The question here is which pressure gives Cs2TiBr3Cl3 (R3m) a density of 4.5 g/cm³, to within 0.1 g/cm³. Calculations with PBE, run in SIESTA 5.4.2, are used to answer it. Within this protocol, a run can be made at each of 0, 1.5, 3 and 4.5 GPa, and at no setting outside this list.

The first run, at 0 GPa, gives 3.7 g/cm³. Because pressure raises the density, a result that is too low tells us which side to search next. The protocol takes 3 GPa and obtains 4.3 g/cm³. A linear estimate from the last two points puts the target near 4.0 GPa, so the run is made at 4.5 GPa, the closest setting available, and gives 4.5 g/cm³. The result lies close enough to the target of 4.5 g/cm³, and the search stops after three runs.